# Looking through aluminium-doped crystals for a given maximum gap near the Fermi level

The question is which of 8 aluminium-doped crystals reaches a maximum gap near the Fermi level of 2.599 eV within 0.060 eV. Each candidate gets its own PBE calculation in GPAW 26.7.0.

I list the distance to the site's neighbours of each candidate here, as known from earlier calculations.

```
candidate  crystal structure                             defect  mean distance to neighbours (Å)
Zn2SeS                P6_3mc         Al-doped, cell of 32 atoms                             2.41
Si4SnC5                 P3m1         Al-doped, cell of 40 atoms                             1.98
GaInS3                   R32         Al-doped, cell of 30 atoms                             2.46
ZnCd2S3                 P3m1         Al-doped, cell of 24 atoms                             2.35
ZnSnBr6                    –  Al-doped, sheet, cell of 32 atoms                             2.52
Si7Ge3                  Imm2         Al-doped, cell of 30 atoms                             2.44
Si3Sn                     R3         Al-doped, cell of 24 atoms                             2.53
KAgGeF6                F-43m         Al-doped, cell of 36 atoms                             1.86
```

For aluminium-doped crystals, earlier results suggest that the maximum gap near the Fermi level is mostly smaller when the distance to the site's neighbours is larger. I pick the next candidate with this in mind. The first candidate is Al-doped Si3Sn, and its maximum gap near the Fermi level comes out as 0.258 eV. That is too low, so I take a crystal with a smaller distance to the site's neighbours: Al-doped KAgGeF6, with 1.86 Å. It gives 2.619 eV. The result is close enough to 2.599 eV, which makes this the crystal I was after.